**Search for a target density of states near the Fermi level among crystals that contain ruthenium**

The density of states near the Fermi level of 13 crystals that contain ruthenium is calculated one candidate after another with PBEsol in CP2K, until one is within 0.030 states/eV per atom of 0.890 states/eV per atom.

The following table gives the known mean atomic mass of every candidate.

```
candidate    structure  mean atomic mass (u)
La2TiRuO6       P4/mmm                 52.28
HfRuMoN3          I4mm                 69.59
RhRu           WC type                101.99
TiRu6W          P4/mmm                104.77
TaVRu2          P4/mmm                108.51
ScRuBi2O6           R3                 66.00
RhRu7             Amm2                101.30
HfRu3       Cu3Au type                120.42
Al5Ni3CuRu        P4mm                 47.56
RuMo           WC type                 98.51
Ru3W          P6_3/mmc                121.76
RuO2          P4_2/mnm                 44.36
AlCoNiRu         F-43m                 61.42
```

The choice was guided by earlier results for crystals that contain ruthenium, in which a higher mean atomic mass mostly comes with a higher density of states near the Fermi level.

1. RhRu is calculated first. Its density of states near the Fermi level is 1.052 states/eV per atom.
2. Since the value is too high, the next candidate should have a lower mean atomic mass. RuMo (98.51 u) is chosen and gives 0.891 states/eV per atom.

This crystal is therefore the one that was looked for.